## A search among crystals of space group R-3 for a given density

It is asked which of 11 crystals of space group R-3 has a density of 9.663 g/cm³, within 0.200 g/cm³. The density is calculated with SevenNet-0 in SevenNet for one candidate at a time.

The candidates are listed below together with their mean atomic mass, which is already known.

| candidate | mean atomic mass (u) |
|---|---|
| La2PtSnO6 | 68.76 |
| ZnSiO3 | 28.29 |
| MnSnO3 | 44.33 |
| GaFeO3 | 34.71 |
| La2AlRuO6 | 50.19 |
| Li8PbO6 | 23.91 |
| La3LuO6 | 68.77 |
| Zr3Au4 | 151.65 |
| La2AlInO6 | 51.56 |
| La2TiPbO6 | 62.89 |
| MgMnO3 | 25.45 |

Among crystals of space group R-3, earlier results indicate that the density is mostly higher where the mean atomic mass is higher. The candidates are selected with this in mind. For the first candidate, MgMnO3, the calculation gives 4.184 g/cm³. A crystal with a higher mean atomic mass is needed because the last value is too low. The choice falls on La3LuO6 (mean atomic mass 68.77 u), which gives 6.611 g/cm³. The value is too low. The next candidate is therefore Zr3Au4, whose mean atomic mass is higher, at 151.65 u, and for which 12.563 g/cm³ is obtained. After three runs, the search was ended without a match. On the basis of the results obtained and the rule that guided the search, the wanted crystal would be expected to have a mean atomic mass between 68.77 u and 151.65 u, but none of the untried candidates falls in that interval. The closest result was obtained for Zr3Au4, with 12.563 g/cm³.